This entry records a search for the strain along [1-100] under uniaxial stress that brings the volume per atom of Zn2SbBr (P3m1) to 28.897 Å³, with a tolerance of 0.010 Å³. Each run uses PBE+D3(BJ) in VASP. Calculations are available only at 0, +1, +2 and +3 %.

A first run at 0 % yields 28.777 Å³. At this stage the result is too low. It is known that stretching a crystal usually gives it more volume, so the search moved to +1 %, which gave 28.800 Å³. This moved towards the target but fell short. A run further on, at +2 %, gives 28.894 Å³. The result is within the tolerance, and no further runs are needed.

All runs described above are listed below in the order in which they were carried out.

| strain (%) | volume per atom (Å³) |
|---|---|
| 0 | 28.777 |
| 1 | 28.800 |
| 2 | 28.894 |